The task is to find the strain along [001] under uniaxial stress at which TiAlCo2 (P4/mmm) has a volume per atom of 11.96 Å³, to within 0.01 Å³, using calculations with PBEsol in GPAW 26.7.0. Keep in mind that runs are available only at -2.4, -1.6, -0.8 and 0 %, so the answer has to be one of these values.

At 0 %, where we start, the calculation gives 12.05 Å³. Our current result is too high, and we know that stretching a crystal usually gives it more volume. This tells us which side of the range to search, and the next run, with −1.6 %, gives 11.96 Å³. The result is within the accepted tolerance, so we can stop.